We ask which of 14 crystals of space group P1 that contain oxygen has a volume per atom of 10.43 Å³, within 0.30 Å³, and calculate the volume per atom one candidate at a time with PBE+U in VASP 6.6.1.

Each candidate comes with a known mean atomic mass, listed below.

```
candidate     mean atomic mass (u)
BaErFe4O7                    49.23
Li3Mn3AgO6                   29.96
LiV4Cr3O12                   27.93
Sr3FeSi5O14                  29.70
Li3TmV4O12                   29.28
Na8VO6                       22.06
Ba3Sr3Cr5O15                 45.19
YFeGeO5                      37.17
SrCr2As2O8                   36.11
Mg2CdCo2O5                   35.89
BaCa2V6O15                   31.80
Rb4Cr5O12                    37.80
SrCo2Sn2O8                   43.92
Cs2V2Cr2O9                   41.05
```

The choice follows a trend in earlier results for crystals of space group P1 that contain oxygen: a higher mean atomic mass usually comes with a larger volume per atom.

Our first calculation, on Rb4Cr5O12, returns 15.32 Å³.

The result exceeds the target. We therefore pick LiV4Cr3O12, whose mean atomic mass is lower at 27.93 u, and obtain 10.46 Å³.

This crystal meets 10.43 Å³, and the search concludes.